We look among 9 crystals of space group Pmma for one whose mean nearest-neighbour distance is 2.461 Å, to within 0.010 Å. Each candidate is calculated separately with EAM in LAMMPS.

Known beforehand, the mean atomic mass of the candidates:

```
candidate  mean atomic mass (u)
FeNi2Pt                      92
CuAg                         86
WMo3                        118
AgAu                        152
TaMo3                       117
Fe3Co                        57
TiAu                        122
TiPt                        121
ZrAlFe4                      57
```

The choice is guided by earlier results for crystals of space group Pmma, in which a higher mean atomic mass mostly meant a larger mean nearest-neighbour distance. First candidate: FeNi2Pt. Its mean nearest-neighbour distance comes out at 2.483 Å. The result is above the target, so we move to a lower mean atomic mass. CuAg has 86 u and gives 2.681 Å. CuAg moves us away from the target instead of toward it. The mean atomic mass alone does not settle it. We go on searching. Since that is too high, we pick a crystal with a lower mean atomic mass, namely Fe3Co at 57 u. It gives 2.463 Å. That settles it. This crystal is the one looked for.